### Screening crystals of space group Fd-3m for a target volume per atom

The search covered 12 crystals of space group Fd-3m, and the aim was a volume per atom of 20.5 Å³, within 0.5 Å³. The volume per atom was obtained for each candidate in turn with r2SCAN+rVV10 in VASP.

Already known for all candidates was the mean atomic mass, as shown in the following table.

| candidate | mean atomic mass (u) |
|---|---|
| RbOs2O6 | 62.4 |
| RbOs2Se6 | 104.4 |
| ZnCu | 64.5 |
| P2O3 | 22.0 |
| Bi2O3 | 93.2 |
| ZnAg | 86.6 |
| SnS2 | 60.9 |
| LiZn | 36.2 |
| KOs2S6 | 68.0 |
| Y2Ti2O7 | 35.0 |
| RbOs2S6 | 73.1 |
| KRe2S6 | 67.1 |

Previous results had indicated that, among crystals of space group Fd-3m, a higher mean atomic mass usually meant a larger volume per atom, and candidates were chosen with this in view. A first calculation, for ZnCu, gave a volume per atom of 12.4 Å³. The result fell short of the target, and a candidate with a higher mean atomic mass was chosen, RbOs2Se6 at 104.4 u. This gave 27.1 Å³. A linear estimate from the last two results placed the target near a mean atomic mass of 86.5 u. The closest remaining candidate was ZnAg, with 86.6 u, which gave 15.5 Å³. A straight line through the two most recent results met the target at a mean atomic mass of about 94.3 u. Since Bi2O3 came nearest with 93.2 u, it was taken next and gave 17.3 Å³. After four runs, the search was brought to a close with no crystal found. The results gathered up to that point, read according to the guiding rule, placed the mean atomic mass of the sought crystal between 93.2 u and 104.4 u. No remaining candidate had a value in that interval, and the closest result had been 17.3 Å³ for Bi2O3.